**Maximum gap near the Fermi level across germanium-doped crystals: search for a target value**

Among 10 germanium-doped crystals, we look for one whose maximum gap near the Fermi level equals 2.142 eV, within 0.100 eV, calculating one candidate after another with r2SCAN in the unnamed code. From earlier calculations, the distance to the site's neighbours of every candidate is already known:

```json
[
  {"candidate": "Zn2Si2As3P", "crystal structure": "C2", "defect": "Ge-doped, cell of 32 atoms", "mean distance to neighbours (Å)": 2.400},
  {"candidate": "CdAg2SiS4", "crystal structure": "Pmn2_1", "defect": "Ge-doped, cell of 32 atoms", "mean distance to neighbours (Å)": 2.227},
  {"candidate": "LaAlO3", "crystal structure": "Imma", "defect": "Ge-doped, cell of 40 atoms", "mean distance to neighbours (Å)": 1.880},
  {"candidate": "AlIn3N4", "crystal structure": "P-43m", "defect": "Ge-doped, cell of 32 atoms", "mean distance to neighbours (Å)": 1.901},
  {"candidate": "In2Si2O7", "crystal structure": "C2/m", "defect": "Ge-doped, cell of 33 atoms", "mean distance to neighbours (Å)": 2.115},
  {"candidate": "GaIn2As3", "crystal structure": "Imm2", "defect": "Ge-doped, cell of 30 atoms", "mean distance to neighbours (Å)": 2.535},
  {"candidate": "GaB5As6", "crystal structure": "Cm", "defect": "Ge-doped, cell of 36 atoms", "mean distance to neighbours (Å)": 2.088},
  {"candidate": "GaAlN2", "crystal structure": "Cm", "defect": "Ge-doped, cell of 36 atoms", "mean distance to neighbours (Å)": 1.905},
  {"candidate": "BP", "crystal structure": "I-4m2", "defect": "Ge-doped, +1.5% biaxial strain in the (001) plane, cell of 32 atoms", "mean distance to neighbours (Å)": 2.231},
  {"candidate": "In4AsP3", "crystal structure": "P-43m", "defect": "Ge-doped, cell of 32 atoms", "mean distance to neighbours (Å)": 2.595}
]
```

The choice follows a trend in earlier results for germanium-doped crystals: where the distance to the site's neighbours is larger, the maximum gap near the Fermi level is mostly smaller. We start with Ge-doped GaIn2As3, which gives 0.249 eV. Since the value is too low, the next choice is Ge-doped In2Si2O7, with a smaller distance to the site's neighbours of 2.115 Å. The calculation returns 2.193 eV. This crystal is the one the search looks for, so the search ends here.